Goal: a volume per atom of 11.79 Å³ for Co5Cu3 (P-6m2), within 0.04 Å³, by varying the biaxial strain in the (0001) plane. All runs use EAM in LAMMPS. Calculations can be run at -2.4, -1.2, 0, +1.2 and +2.4 % and at no other settings.

At 0 %, the first calculation gives 11.44 Å³. So far the value is too low. Given that stretching a crystal usually gives it more volume, +1.2 % is run next and produces 11.62 Å³.

The linear estimate from the last two runs is about +2.3 %. The next run uses the nearest available setting, +2.4 %, and gives 11.80 Å³. The tolerance is met, which completes the search after three runs.